**Finding a crystal with a given median optical transition energy among crystals of four elements**

We search 16 crystals of four elements for one with a median optical transition energy of 7.566 eV, within 0.200 eV, computing candidates one by one with TASK in VASP. Prior to these calculations, each structure was relaxed using r2SCAN.

Below, each candidate is listed with its band gap from earlier calculations.

| candidate | band gap (eV) |
|---|---|
| HfSnPb2O6 (P4/mmm) | 3.8 |
| Cu2HgGeS4 (I-42m) | 0.7 |
| LuScC3N6 (Cm) | 3.1 |
| ZrSnPb2O6 (P4/mmm) | 3.7 |
| La2ScAlO6 (R-3) | 5.6 |
| CuSiAsS (R3m) | 0.7 |
| CuSiBiS (R3m) | 0.7 |
| La2AlGaO6 (R-3) | 5.6 |
| Ba2HfTiO6 (P4/mmm) | 2.7 |
| Mg2Zn3TeS4 (R3m) | 1.7 |
| AlGa4In3P8 (Pm) | 1.8 |
| YScC3N6 (Cm) | 3.1 |
| Ba2ZrHfO6 (P4/mmm) | 4.5 |
| AlGa4In3As8 (Pm) | 0.8 |
| La2AlInO6 (R-3) | 5.8 |
| AlGa4In3N8 (Pm) | 1.7 |

For crystals of four elements, earlier results mostly pair a larger band gap with a higher median optical transition energy. Candidates are picked with this in mind.

1. We start with La2AlInO6, which gives 10.198 eV.
2. The value lies above the target. Next is ZrSnPb2O6, whose band gap of 3.7 eV is smaller, and it gives 7.603 eV.

That matches the target of 7.566 eV, and the search among crystals stops here.